This section asks which strain along [110] under uniaxial stress gives Ba2SnO4 (I4/mmm) a minimum direct gap of 3.799 eV, within 0.003 eV, and answers it with r2SCAN calculations in the unnamed plane-wave code. Calculations can be done at -1, 0, +1 and +2 % and at no other setting.

The search begins at 0 %, with a result of 3.793 eV. Too low as it stands, the result leaves the direction open, so a second run is made at +2 %, giving 3.702 eV.

Moving the other way, since the last step led away from the target, the next run at −1 % gives 3.801 eV. This agrees with 3.799 eV to within the tolerance, and the search is complete.